**Finding the biaxial strain in the (010) plane at which SiO2 (C222_1) reaches a target density**

At which biaxial strain in the (010) plane does the density of SiO2 (C222_1) reach 2.07 g/cm³, within 0.01 g/cm³? I answer this with HSE06 calculations in VASP 6.6.1. Runs are available at 0, +0.8, +1.6 and +2.4 % and at no other settings.

The first run, at 0 %, gives 2.13 g/cm³. Result so far: too high. It is known that stretching a crystal usually lowers its density, which points to +1.6 %. That run gives 2.07 g/cm³. This meets the target within the tolerance, which ends the search after two runs.